Among 14 crystals that contain nitrogen, we look for one with a formation energy of -0.22 eV/atom within 0.04 eV/atom, calculating candidates one at a time with revPBE+D3(BJ) in CP2K. Previously calculated mean nearest-neighbour distances of the candidates are given in the table below.

<table>
<tr><th>candidate</th><th>mean nearest-neighbour distance (Å)</th></tr>
<tr><td>LiS3N (R-3c)</td><td>1.842</td></tr>
<tr><td>Ga4InN5 (I-4m2)</td><td>1.983</td></tr>
<tr><td>Al3Sb3As4N2 (P3m1)</td><td>2.324</td></tr>
<tr><td>Al3In3As4N2 (P3m1)</td><td>2.281</td></tr>
<tr><td>AlB2AsN2 (Cm)</td><td>1.621</td></tr>
<tr><td>Si2GeN4 (P2_1/m)</td><td>1.742</td></tr>
<tr><td>Si2PbN4 (Cc)</td><td>1.777</td></tr>
<tr><td>ZnSiN2 (P3m1)</td><td>1.772</td></tr>
<tr><td>Ge3N4 (P6_3/m)</td><td>1.841</td></tr>
<tr><td>In3SbPN (P3m1)</td><td>2.412</td></tr>
<tr><td>Al3SbPN (P3m1)</td><td>2.159</td></tr>
<tr><td>ZnGeN2 (P3m1)</td><td>1.877</td></tr>
<tr><td>Si2GeN4 (Cc)</td><td>1.745</td></tr>
<tr><td>Si3N4 (P6_3/m)</td><td>1.727</td></tr>
</table>

Among crystals that contain nitrogen, a larger mean nearest-neighbour distance has mostly gone with a higher formation energy in earlier results. The choice is guided by this. The first candidate, Ge3N4, gives -0.07 eV/atom. Too high. The next candidate has a smaller mean nearest-neighbour distance: Si2GeN4 (Cc), at 1.745 Å, gives -0.76 eV/atom. This is too low, so a crystal with a larger mean nearest-neighbour distance follows: Si2PbN4 (1.777 Å), which gives -0.21 eV/atom. This crystal matches the target of -0.22 eV/atom within tolerance and is the one sought, found after three runs.